Searching crystals of space group Cm that contain phosphorus for a wanted band gap

We look for a band gap of 1.28 eV, within 0.04 eV, among 12 crystals of space group Cm that contain phosphorus, calculating one candidate at a time with HSE06 in the unnamed code. The crystal structures were relaxed beforehand with another method, r2SCAN. We already have the mean atomic mass for all of them, as listed below.

| candidate | mean atomic mass (u) |
|---|---|
| GaBP2 | 36 |
| Ga6As5P | 69 |
| B4As3P | 37 |
| Ga3In4AsP6 | 66 |
| GaIn3P4 | 67 |
| AlInBP3 | 41 |
| GaInP2 | 62 |
| Al4Ga2As3P2N | 46 |
| AlGa3In2P6 | 54 |
| B6PN5 | 14 |
| In6As5P | 91 |
| GaAlP2 | 40 |

Earlier results show a rule for crystals of space group Cm that contain phosphorus: if the mean atomic mass is higher, the band gap is mostly smaller. The choice follows this rule.

We start with B4As3P. Its band gap comes out as 1.74 eV. This lies above the target. A crystal with a higher mean atomic mass comes next, namely AlGa3In2P6 (54 u), and the result is 1.23 eV. A linear estimate from the last two results points to a mean atomic mass near 52 u. The closest remaining candidate is Al4Ga2As3P2N, at 46 u, which gives 0.73 eV. Against the rule of thumb, Al4Ga2As3P2N took us away from the target. The mean atomic mass alone does not decide the result, so the search goes on. Since the value is too low, the next candidate has a lower mean atomic mass: GaAlP2 with 40 u, giving 1.37 eV. Fitting a straight line to the last two points suggests a mean atomic mass of about 41 u. The candidate closest to that is AlInBP3 (41 u): 1.29 eV. That matches 1.28 eV closely enough, and we have found our crystal.